At what strain along [100] under uniaxial stress does the volume per atom of BaCaTi2O6 (P4/mmm) reach 12.510 Å³, within 0.006 Å³? Calculations with MACE-MPA-0 in MACE 0.3.16 answer this. Only a limited set of settings is available. It consists of 0, +0.75, +1.5 and +2.25 %.

We start at +0.75 %. The result is 12.465 Å³. We know that stretching a crystal usually gives it more volume. The current value is too low. This points to +2.25 % as the next setting. The result is 12.551 Å³. The linear estimate from the last two runs is +1.53 %. Nearest to that is +1.5 %, which gives 12.508 Å³. It meets the tolerance. In total the search took three runs.